We want to find the strain along [010] under uniaxial stress at which TaNb2CN2 (Immm) has a volume per atom of 10.781 Å³, to within 0.007 Å³. The calculations use PBEsol in VASP. Only the settings 0, +0.5, +1 and +1.5 % can actually be computed here.

A first run at 0 % comes out at 10.685 Å³. We are too low at the moment. Recall that stretching a crystal usually gives it more volume. Following that, we try +0.5 % next, which gives 10.722 Å³. A linear estimate from the last two points puts the target near +1.30 %, so we run at +1.5 %, the closest setting, and get 10.796 Å³. The target now lies between the results at +0.5 % and +1.5 %, so we try +1 %, which lies in between. It gives 10.760 Å³. There is no setting that meets the target. It lies between the results for +1 % and +1.5 %, and neither is close enough. We keep +1.5 % as the closest, with 10.796 Å³, and note that a linear interpolation gives about +1.29 % for 10.781 Å³.